## Which of the crystals with the fluorite structure has the wanted Fermi velocity

Among 9 crystals with the fluorite structure, I searched for a Fermi velocity of 8.974 ×10⁵ m/s within 0.300 ×10⁵ m/s, running rSCAN in GPAW for one candidate at a time. For reference, here is the mean nearest-neighbour distance of every candidate, taken from earlier calculations:

<table>
<tr><th>candidate</th><th>mean nearest-neighbour distance (Å)</th></tr>
<tr><td>CoSi2</td><td>2.305</td></tr>
<tr><td>NiSi2</td><td>2.334</td></tr>
<tr><td>IrSi2</td><td>2.461</td></tr>
<tr><td>RhSn2</td><td>2.752</td></tr>
<tr><td>AuSn2</td><td>2.917</td></tr>
<tr><td>ZrSe2</td><td>2.846</td></tr>
<tr><td>HfH2</td><td>2.037</td></tr>
<tr><td>PdSn2</td><td>2.807</td></tr>
<tr><td>TiH2</td><td>1.905</td></tr>
</table>

Previous results for crystals with the fluorite structure say that a larger mean nearest-neighbour distance mostly means a higher Fermi velocity, at least within this group. The search relies on that.

1. Starting with CoSi2, the Fermi velocity comes out as 7.893 ×10⁵ m/s.
2. Since the value is too low, a larger mean nearest-neighbour distance is needed. IrSi2, with 2.461 Å, gives 8.830 ×10⁵ m/s.

This crystal meets the target within the tolerance. Total: two runs.